### Tuning the mean nearest-neighbour distance of Al2GaInO6 (Cm) by biaxial strain in the (010) plane

The task is to find the biaxial strain in the (010) plane at which Al2GaInO6 (Cm) has a mean nearest-neighbour distance of 1.855 Å, to within 0.001 Å. The calculations use PBEsol in VASP. The calculations can be set up for the following settings and no others: -1.5, -0.75, 0, +0.75 and +1.5 %.

Starting at 0 % gives 1.850 Å.

It is known that stretching a crystal usually moves its atoms apart. The value so far is too low, so the next run uses +0.75 %, with a result of 1.856 Å. The deviation from the target of 1.855 Å is within the tolerance, so no further runs are needed.